The goal is the thickness of a hydrogen-capped film with (10-10) faces that brings the minimum direct gap of SiGe3 (P6_3mc) to 1.29 eV, with a tolerance of 0.05 eV. The runs use r2SCAN in VASP. Before these calculations, we relax all crystal structures with PBE. The search is limited to the settings 3.5, 7, 10.4 and 13.9 Å.

Starting at 13.9 Å, the calculation gives 0.86 eV. The opening run at the extreme setting falls short of the target. This leaves settings on one side only, and 7 Å comes next, with a result of 1.32 eV. The target of 1.29 eV is met within the tolerance, so no further run is needed.